# Search for the pressure that gives CaZnSnO3 (P4mm) a target volume per atom

At which pressure does CaZnSnO3 (P4mm) have a volume per atom of 15.121 Å³? A deviation of up to 0.070 Å³ is accepted. The search uses rev-vdW-DF2 calculations run in VASP. Only the settings 0, 1, 2 and 4 GPa are available for runs.

A first run at 0 GPa gives 15.605 Å³. Status: the value is too high. Known relation: pressure lowers the volume per atom. Next setting: 2 GPa. Result: 14.791 Å³. A linear estimate from the last two runs gives about 1.2 GPa. The closest setting available is 1 GPa. The run there gives 15.152 Å³. This lies within the tolerance. The search ends after three runs.